Using PBEsol in VASP 6.6.1, we calculate the transverse speed of sound of 13 crystals of space group Immm one at a time until one reaches 1.3 km/s, within 0.1 km/s.

Previous calculations supply the volume per atom for all candidates, which the table shows.

| candidate | volume per atom (Å³) |
|---|---|
| AgW3 | 15.94 |
| VAu2 | 15.89 |
| VPd2 | 13.85 |
| Sc3In2N5 | 11.76 |
| CaMg3H8 | 11.23 |
| HfTi2N3 | 10.07 |
| Ca2CdPd2 | 22.06 |
| Mg4ZnO5 | 9.42 |
| Hf3SiO8 | 11.17 |
| Rb6Te2Se | 47.26 |
| Sc2TeS2 | 24.18 |
| Al2Cd | 18.32 |
| Ca2CuO3 | 12.27 |

Among crystals of space group Immm, a larger volume per atom mostly goes with a lower transverse speed of sound, according to earlier results. This guides our next pick.

Our first choice, Ca2CdPd2, yields 2.1 km/s. Since the value lies above the target, we move to a larger volume per atom and take Sc2TeS2, at 24.18 Å³. It yields 2.9 km/s. The value for Sc2TeS2 departs from the target, against expectation. We keep in mind that the volume per atom is only a guide, and go on. Since the value lies above the target, we move to a larger volume per atom and take Rb6Te2Se, at 47.26 Å³. It yields 1.3 km/s. The result lies within the tolerance of the target, which makes this the crystal we seek.